For CoSnO3 (R-3), a density of 6.313 g/cm³ is targeted, with a tolerance of 0.007 g/cm³. The strain along [0001] under uniaxial stress is varied, and each setting is calculated with BEEF-vdW in VASP. Only the settings -3, -2, -1 and 0 % are accessible in the calculations.

The first run, at 0 %, gives 6.301 g/cm³. The last result was too low. The correction follows from the fact that stretching a crystal usually lowers its density. The next run was made at -2 %. This gave 6.371 g/cm³.

Since the results at -2 % and 0 % bracket the target, -1 % is chosen next. It yields 6.335 g/cm³. No available setting gives a result within the tolerance. The target of 6.313 g/cm³ is bracketed by the neighbouring settings -1 % and 0 %. Of these, 0 % comes closest, with 6.301 g/cm³. A straight line through the two results meets the target at roughly -0.4 %.